Which crystal fits? A target formation energy among crystals that contain niobium

There are 12 crystals that contain niobium to choose from. We look for one with a formation energy of −1.53 eV/atom, within 0.06 eV/atom. The formation energy is calculated with LDA in Quantum ESPRESSO, one candidate at a time.

Previous calculations provide the volume per atom for all candidates. They are listed in the following table.

```
candidate	volume per atom (Å³)
Ta2NbN3 (P-6)	11.037
TiNbSe (P4/nmm)	17.259
NbN (zinc blende)	12.933
NbSi (Cmcm)	14.847
NbMo (CsCl type)	15.971
NbAl3 (I4/mmm)	15.285
Zr2Nb3N5 (R-3m)	10.785
Nb4P3C (P3m1)	14.275
Nb2C (CdI2 type)	13.572
TiNbV2N4 (P3m1)	10.551
KNaNbSbO6 (F-43m)	12.097
Ti4NbN5 (R-3m)	9.343
```

Earlier data on crystals that contain niobium help here. In these, the formation energy is mostly higher where the volume per atom is larger. This tells us which candidate to try. The first calculation is for Nb2C. It gives −0.53 eV/atom. This is too high. So we pick a crystal with a smaller volume per atom: TiNbV2N4, with 10.551 Å³. It gives −1.55 eV/atom. The tolerance is met. We have found the crystal we were looking for.